We searched for the pressure at which Al3As2P (Imm2) had a minimum optical phonon frequency of 95.9 cm⁻¹, allowing a deviation of 0.5 cm⁻¹. All runs used PBE in GPAW. We could only run calculations at 0, 1.5, 3 and 6 GPa, so we limited the search to these settings.

Our first run was at 6 GPa. It gave 86.6 cm⁻¹. We had started at one end of the range, and the result there was already too low. Because no setting lay further out on that side, the search could only continue in the other direction. The next run used 3 GPa and returned 91.5 cm⁻¹. The last two runs defined a straight line, which met the target at about 0.3 GPa. We chose 0 GPa as the nearest setting, and it gave 96.0 cm⁻¹. This was within the tolerance, so the search stopped here.

For reference, every run from the steps above is collected here in the order it was carried out.

| pressure (GPa) | min. optical phonon at Γ (cm⁻¹) |
|---|---|
| 6 | 86.6 |
| 3 | 91.5 |
| 0 | 96.0 |